Sequential MACE-MPA-0 calculations in MACE are used to identify, among 12 crystals that contain tantalum, a crystal with a longitudinal speed of sound of 6.6 km/s within 0.1 km/s. The candidates and their known mean atomic mass:

```
candidate           mean atomic mass (u)
Ti2Ta4N3 (C2/m)                       96
CaTa2O6 (P4_2/mnm)                    55
TaCo2Ag (P4/mmm)                     102
TaRh3 (Cu3Au type)                   122
CsTaCl3 (P6_3/mmc)                    84
TaNbCo4 (R-3m)                        85
Ta4GeSnC4 (P3m1)                      96
Ta3AlRu2 (P4/mmm)                    129
TaNb2VO8 (Cmmm)                       45
ScTaZnRe (F-43m)                     119
TaNbCo6 (Fm-3m)                       78
Ta3NbC2 (P2_1/m)                     110
```

The selection is guided by earlier results for crystals that contain tantalum: in these, the longitudinal speed of sound mostly falls as the mean atomic mass rises. For TaCo2Ag, the first candidate, the calculated longitudinal speed of sound is 5.1 km/s. The result is too low. Next is a crystal with a lower mean atomic mass: TaNbCo6, with 78 u. It gives 6.0 km/s. From a linear fit to the last two results, the target corresponds to a mean atomic mass near 62 u. CaTa2O6, at 55 u, is calculated next: 6.3 km/s. The value falls short of the target. TaNb2VO8, whose mean atomic mass is lower at 45 u, is calculated next. It gives 7.0 km/s. We find no crystal that meets the criterion. The expected mean atomic mass lies between 45 u and 55 u, as inferred from the computed values and the rule used to select candidates. None of the candidates not yet computed has a mean atomic mass in that range. The closest computed value, 6.3 km/s, belongs to CaTa2O6.